The target is a volume per atom of 12.644 Å³ for ZrMnO3 (R-3), with a tolerance of 0.006 Å³. We vary the strain along [1-100] under uniaxial stress and compute each setting with PET-OMat-S in UPET. Runs are possible only at -1.6, -0.8, 0, +0.8 and +1.6 %, and the search therefore stays within this set.

We begin with a run at 0 %. It gives 12.675 Å³.

The current value is too high. Since stretching a crystal usually gives it more volume, the search moves to -1.6 %, which gives 12.620 Å³.

A straight line through the two latest runs points to about -0.90 %. The closest available setting, -0.8 %, returns 12.648 Å³.

This is close enough to the target of 12.644 Å³, and the protocol ends after three runs.